This record addresses the following question: at which biaxial strain in the (001) plane does the in-plane stress of TaAlO4 (Cmc2_1) reach −3.588 GPa, within 0.400 GPa? The answer is determined by calculations with PBEsol in the unnamed plane-wave code. Calculations are available only at the following settings: -1.5, -0.75, +0.75 and +1.5 %.

Starting at +1.5 %, the value obtained is 4.618 GPa. As more stretching needs more tensile stress, and the value obtained so far was too high, the search continued with −0.75 %. The result was −2.279 GPa. From the last two points, a linear estimate puts the target at roughly −1.18 %. The nearest setting is −1.5 %, where the result is −4.492 GPa. The search ends without a match. Settings −1.5 % and −0.75 % are neighbours, and their results bracket −3.588 GPa, yet both fall outside the tolerance. Linear interpolation places the target at roughly −1.19 %. The nearest result is that of −1.5 %, namely −4.492 GPa.